# Which of the crystals of four elements meets the minimum direct gap requirement

We search 15 crystals of four elements for a minimum direct gap of 5.0 eV within 0.2 eV, running r2SCAN in VASP on one candidate after another. The structures are relaxed with PBE first and then used as they are. Below, the table shows the mean atomic mass already available for all candidates.

```json
[
  {"candidate": "ScAl2GaO6", "structure": "R3", "mean atomic mass (u)": 26},
  {"candidate": "Cs3BiSbBr9", "structure": "P3m1", "mean atomic mass (u)": 103},
  {"candidate": "Cs4NbBiCl12", "structure": "P-3m1", "mean atomic mass (u)": 70},
  {"candidate": "NaLiAs2F12", "structure": "R-3m", "mean atomic mass (u)": 25},
  {"candidate": "BaHfO2F2", "structure": "R3m", "mean atomic mass (u)": 64},
  {"candidate": "Tl2SnAs2S6", "structure": "P-3", "mean atomic mass (u)": 79},
  {"candidate": "In4Te2SeS", "structure": "Cm", "mean atomic mass (u)": 103},
  {"candidate": "BaAlGaTe4", "structure": "I222", "mean atomic mass (u)": 106},
  {"candidate": "Ba2NbInO6", "structure": "P4/mmm", "mean atomic mass (u)": 58},
  {"candidate": "Si2GeSnO8", "structure": "C2", "mean atomic mass (u)": 31},
  {"candidate": "Al5SbAs3P3", "structure": "Cm", "mean atomic mass (u)": 48},
  {"candidate": "La2YTaO7", "structure": "Cmmm", "mean atomic mass (u)": 60},
  {"candidate": "Sr3GaPO7", "structure": "P6_3mc", "mean atomic mass (u)": 40},
  {"candidate": "HfSiGeN4", "structure": "Cm", "mean atomic mass (u)": 48},
  {"candidate": "GeBi2Te2Se2", "structure": "Pmm2", "mean atomic mass (u)": 129}
]
```

Among crystals of four elements, those with a higher mean atomic mass mostly have a smaller minimum direct gap, according to earlier results. We use this to choose the next candidate. Starting with Sr3GaPO7, we obtain 3.4 eV. Below target. Next comes NaLiAs2F12, with a lower mean atomic mass (25 u), and the result is 5.7 eV. Fitting a straight line to the last two points gives a mean atomic mass of roughly 30 u. Of the remaining crystals, Si2GeSnO8 comes closest at 31 u. It yields 3.9 eV. Too low. The next choice is ScAl2GaO6, with a lower mean atomic mass of 26 u, and it returns 4.9 eV. The result lies within the tolerance, so this is the crystal we look for, found after four runs.